The target is a maximum zone-centre phonon frequency without LO shift of 711.21 cm⁻¹, within 6.00 cm⁻¹. There are 8 crystals that contain carbon to choose from. Candidates are calculated one by one, using AM05 in SIESTA.

The table below shows the mean nearest-neighbour distance for each candidate. These values come from earlier calculations.

```
candidate  structure  mean nearest-neighbour distance (Å)
TaMoC2        P4/mmm                               2.1927
Ga2CS            R3m                               2.0714
SiC             R-3m                               1.7587
Li6SeC          R-3m                               2.2257
V2C        CdI2 type                               2.0077
K6SeC           R-3m                               3.0473
Ta2C       CdI2 type                               2.1748
Nb2C       CdI2 type                               2.1806
```

Earlier results cover crystals that contain carbon. In them, the maximum zone-centre phonon frequency without LO shift is mostly lower where the mean nearest-neighbour distance is larger. This helps decide which candidate to try.

1. The first calculation is for Nb2C. It gives a maximum zone-centre phonon frequency without LO shift of 646.00 cm⁻¹.
2. The value falls short. So the search moves to a smaller mean nearest-neighbour distance. Next is V2C, with 2.0077 Å. It yields 707.52 cm⁻¹.

This is the crystal we were looking for.